At which biaxial strain in the (010) plane does the band gap of Al2GaP3 (C222) reach 1.425 eV, within 0.010 eV? We answer this with LDA calculations in CP2K. Before these calculations, all structures had been relaxed with PBEsol. The choice is limited to -3, -2, -1 and 0 %. A run at a setting in between is not possible.

Our first calculation is at 0 %. It yields 1.511 eV. The first setting lies at the end of the range. Its value is too high. So the search continues on the one side that is left, with −1 %. This gives 1.421 eV. It is within the tolerance. So two runs were enough to reach the target.